We look for the share of Ni replaced by Pd at which Ni4Ir4Si5Ge3 (Pm) has a formation energy of −0.593 eV/atom, within 0.003 eV/atom, using PBEsol in VASP. Only the settings 0, 25, 50, 75 and 100 % are available for runs.

Our first run is at 25 %. It yields −0.563 eV/atom. The value is above the target. Since one run gives no direction, we try 0 % next, which gives −0.551 eV/atom.

That moved away from the target. We go to the other side instead, to 75 %, and get −0.592 eV/atom. That is close enough to the target of −0.593 eV/atom, and the search stops.

For reference, here are all the runs in the order they were carried out.

```
share replaced (%)  formation energy (eV/atom)
25                                      −0.563
0                                       −0.551
75                                      −0.592
```